For CsRbPb2I6 (P4/mmm), we vary the pressure and calculate the change in volume per atom with PET-MAD-S 1.6 in UPET 0.3.1 until it meets -19.9 %, within 0.6 %. We can run calculations only at 1.5, 3, 4.5 and 6 GPa.

We start at 4.5 GPa and obtain -16.9 %. Too high, and with only one run the right direction is unclear, so we probe 3 GPa, which returns -12.9 %. The last two runs, joined by a straight line, point to roughly 5.6 GPa. At 6 GPa, the nearest available setting, the result is -20.1 %. With the result inside the tolerance around the target of -19.9 %, the search finishes after three runs.